We want to find the biaxial strain in the (0001) plane at which C (P6_3/mmc) has a density of 3.62 g/cm³, give or take 0.01 g/cm³. To get there, we run revPBE+D3(BJ) in CP2K. Keep in mind that the choices are -0.8, 0, +0.8 and +1.6 %. We can't do a run at any other setting.

Our first run is at 0 %, and it comes out at 3.56 g/cm³.

We know that stretching a crystal usually lowers its density. With the current value too low, the sensible next step is -0.8 %, and that gives 3.62 g/cm³. This is close enough to 3.62 g/cm³, within the tolerance, so the search is done after two runs.